## Selecting from crystals of space group R-3c for a required elastic constant C33

Among 10 crystals of space group R-3c, we search for one whose elastic constant C33 is 237.4 GPa within 10.0 GPa. The candidates are calculated one by one with r2SCAN, using VASP. For each candidate, the volume per atom from earlier calculations is listed here.

<table>
<tr><th>candidate</th><th>volume per atom (Å³)</th></tr>
<tr><td>Ga2O3</td><td>9.7</td></tr>
<tr><td>LaAlO3</td><td>10.9</td></tr>
<tr><td>AlF3</td><td>10.7</td></tr>
<tr><td>SeO3</td><td>9.5</td></tr>
<tr><td>TeO3</td><td>11.5</td></tr>
<tr><td>WO3</td><td>13.1</td></tr>
<tr><td>Al2O3</td><td>8.5</td></tr>
<tr><td>SO3</td><td>7.7</td></tr>
<tr><td>InF3</td><td>14.6</td></tr>
<tr><td>GaF3</td><td>11.5</td></tr>
</table>

In crystals of space group R-3c, as earlier results show, the elastic constant C33 mostly decreases as the volume per atom becomes larger. This served as our guide in the search.

The first candidate is SeO3, and its elastic constant C33 comes out as 370.6 GPa. Too high, so we move to a larger volume per atom. The candidate TeO3 has 11.5 Å³ and gives 303.1 GPa. A linear estimate from the last two results gives a volume per atom of about 13.4 Å³. The closest remaining candidate is WO3, at 13.1 Å³. It gives 238.0 GPa. This is within the tolerance of the target value, so this crystal is the one we wanted and no further candidates need to be checked.